The task is to find, among 12 crystals of space group Cmmm, one with a formation energy of -0.678 eV/atom within 0.100 eV/atom. Candidates are calculated one by one with PBEsol in the unnamed plane-wave code.

Each candidate's volume per atom, as found in earlier calculations, appears in the table below.

```
candidate    volume per atom (Å³)
W3Mo                         15.6
TaNbAl10Pt4                  15.1
Co2NiRuSi8                   13.2
Pb3Te2S                      31.1
ZrHf3N4                      11.5
Mn3Co2NiPb6                  18.8
HfSnO4                       12.4
Y2AlGaNi8                    13.6
TaVO4                        10.9
LaGdCuO4                     13.2
Hf2VWO8                      11.7
HfTiO4                       11.4
```

For crystals of space group Cmmm, earlier results link a larger volume per atom to a higher formation energy in most cases. The choice of the next candidate follows this trend.

For the first candidate, Pb3Te2S, the formation energy comes out as -0.372 eV/atom.

To lower the result, a crystal with a smaller volume per atom is taken: Mn3Co2NiPb6 (18.8 Å³). Its result is 0.283 eV/atom.

The rule of thumb fails for Mn3Co2NiPb6, whose result moved away from the target. The volume per atom does not settle the matter alone. To lower the result, a crystal with a smaller volume per atom is taken: TaNbAl10Pt4 (15.1 Å³). Its result is -0.609 eV/atom.

Its result meets the target of -0.678 eV/atom within the tolerance, and the search among the crystals ends.